Here the task is to find which biaxial strain in the (100) plane gives NiCu (P4/mmm) a maximum zone-centre phonon frequency without LO shift of 265 cm⁻¹, within 3 cm⁻¹, and PBE calculations in Quantum ESPRESSO do the work. Keep in mind, though, that runs are possible at 0, +1.5, +3 and +4.5 % and nowhere in between.

Beginning at +4.5 %, the result is 226 cm⁻¹. An extreme setting was tried first, and its value is too low. The search therefore moves to the remaining side, starting with +1.5 %, which yields 260 cm⁻¹. Since the last step went the right way without reaching the target, 0 % is next, and it gives 274 cm⁻¹. The target of 265 cm⁻¹ lies between the results for the neighbouring settings 0 % and +1.5 %, and since there is nothing available between them and neither result is within the tolerance, no setting meets the target. The closest is +1.5 %, with 260 cm⁻¹. A straight line between the two would hit the target at about +1.0 %.

If you want the whole sequence at a glance, every run so far is in the table below, in the order it was made.

```
strain (%)  max. phonon at Γ, no LO shift (cm⁻¹)
4.5                                          226
1.5                                          260
0                                            274
```